# Setting the biaxial strain in the (0001) plane to reach a wanted volume per atom for YGa3O6 (R3)

The task: find the biaxial strain in the (0001) plane at which YGa3O6 (R3) has a volume per atom of 10.456 Å³, give or take 0.020 Å³. Each trial is an r2SCAN+D3(BJ)-ATM calculation run in the unnamed code. Only the settings -3, -2, -1 and 0 % are open to us, so we work with these.

At 0 %, the first calculation gives 10.566 Å³.

So far the result is too high. Here it helps that stretching a crystal usually gives it more volume. Following that, we move to -1 %, which gives 10.445 Å³.

The result falls within the tolerance, so the search is finished after two runs.

Interpolated between the calculated points, the exact value of 10.456 Å³ falls near -0.91 %.